# Target formation energy among crystals of three elements

Which of 10 crystals of three elements has a formation energy of -0.2356 eV/atom, within 0.0400 eV/atom? Candidates were calculated one at a time with PBEsol in GPAW 26.7.0. The candidates, with their mean nearest-neighbour distance from earlier calculations, were as follows.

```
candidate,structure,mean nearest-neighbour distance (Å)
CaHfO3,cubic perovskite,2.21
CaNi2Ge2,I4/mmm,2.50
CrCd2Ge2,Imm2,2.61
CaZn2Ag,Heusler,2.88
LuBS3,R-3c,1.98
Al2AuBi2,C2/c,2.69
Ti2AgPd,Pmm2,2.75
Al8SbAs7,Pmm2,2.47
Zr5VC4,P-3m1,2.22
KFeSe2,C2/c,2.57
```

Previous results for crystals of three elements indicated that the formation energy mostly rose with the mean nearest-neighbour distance, those with a larger mean nearest-neighbour distance having a higher formation energy. The search followed this.

The search began with CaZn2Ag, which gave -0.1472 eV/atom. Being too high, the result pointed to a smaller mean nearest-neighbour distance. Ti2AgPd (2.75 Å) was calculated next and gave -0.2479 eV/atom. This was the crystal that was sought, and the search stopped after two runs.